Searching crystals of three elements for a target maximum zone-centre phonon frequency without LO shift

Which of 9 crystals of three elements had a maximum zone-centre phonon frequency without LO shift of 238.5 cm⁻¹, within 10.0 cm⁻¹? To find out, we calculated the maximum zone-centre phonon frequency without LO shift of one candidate at a time, using PET-OMat-S in UPET.

For each candidate, the bulk modulus was available from earlier calculations, and we gathered these values into the table below.

```
candidate,structure,bulk modulus (GPa)
Mn3SeS2,I-4m2,51.4
CrMoC2,P4/mmm,246.5
Cu5RhMo2,Amm2,175.2
Ru3WSi2,P4/mmm,264.6
VFeO3,R32,181.4
Zr4VN5,R-3m,237.8
Co3IrSi4,R3,220.3
CoNi4Si10,I4/m,144.0
Co2NiPt,Cmmm,178.0
```

Among crystals of three elements, a higher bulk modulus had mostly gone together with a higher maximum zone-centre phonon frequency without LO shift in earlier results. This pattern helped us decide which candidate to try.

We began with Co2NiPt and obtained a maximum zone-centre phonon frequency without LO shift of 258.4 cm⁻¹. We were above the target. Following the rule of thumb, we tried Cu5RhMo2, whose bulk modulus of 175.2 GPa is lower. The result was 242.1 cm⁻¹. This was the crystal we had been looking for, so the search stopped here.